**Tuning the mean nearest-neighbour distance of Cs2O (R-3m) by thickness of a film with (11-20) faces**

To find the thickness of a film with (11-20) faces at which the mean nearest-neighbour distance of Cs2O (R-3m) comes to 2.665 Å within 0.005 Å, we ran PBEsol calculations in VASP 6.6.1. Only the settings 6.2, 10.3, 14.4 and 18.6 Å were available for the runs.

Starting at 6.2 Å, we obtained 2.618 Å. After the first run at the end of the range gave too low a value, the only settings left were on one side of it. We ran 10.3 Å next. The result was 2.668 Å. It lay within the tolerance, and the search stopped there.